At what biaxial strain in the (001) plane is the in-plane stress of NbO (Pm-3m) -13.8 GPa, to within 1.0 GPa? We find out with PBEsol calculations in the unnamed code. Runs are possible only at -2, -1, +1 and +2 %.

The first try uses +1 % and yields 6.0 GPa. The current result is too high. It is known that more stretching needs more tensile stress. This points to -1 %, which gives -6.8 GPa.

A straight line through the last two runs reaches the target near -2.1 %. The nearest available setting is -2 %, which gives -14.5 GPa. The value falls within the tolerance. No further run is needed.